We are looking for a crystal among 14 sheets that contain sulfur with an energy above the bulk of 0.448 J/m², give or take 0.006 J/m². Each candidate is calculated in turn with rev-vdW-DF2 in Quantum ESPRESSO 7.5. The table below lists the mean nearest-neighbour distance for each candidate, as found in earlier calculations.

| candidate | form | mean nearest-neighbour distance (Å) |
|---|---|---|
| W2SeS3 | 3 layers | 2.435 |
| TaSnS4 | 2 layers | 2.484 |
| NbS2 | single layer | 2.479 |
| PtSnSe2S2 | 3 layers | 2.480 |
| NiPtS2 | single layer | 2.245 |
| ZnSnSeS | 3 layers | 2.495 |
| PdPtS4 | 2 layers | 2.394 |
| Ge2BiSbS5 | 2 layers | 2.710 |
| ZrS2 | 2 layers | 2.567 |
| GeSb2Te2S2 | 2 layers | 2.830 |
| VS2 | 4 layers | 2.343 |
| ZrSnS4 | 2 layers | 2.565 |
| WMoTeS3 | single layer | 2.463 |
| WMoS4 | single layer | 2.411 |

In earlier results for sheets that contain sulfur, the crystals with a lower energy above the bulk were mostly the ones with a larger mean nearest-neighbour distance, so we use the mean nearest-neighbour distance to guide the search.

1. Starting with ZnSnSeS, we get 0.299 J/m².
2. To bring the value up, we choose a crystal with a smaller mean nearest-neighbour distance, namely NiPtS2 (2.245 Å). The result is 0.590 J/m².
3. A linear estimate from the last two results points to a mean nearest-neighbour distance of roughly 2.367 Å. The closest remaining candidate is VS2, at 2.343 Å, which gives 0.462 J/m².
4. Drawing a straight line through the last two points, the target should be near a mean nearest-neighbour distance of 2.354 Å. We take PdPtS4 (2.394 Å), the nearest one left, and get 0.447 J/m².

This is close enough to the target of 0.448 J/m², so the search ends with this crystal after four runs.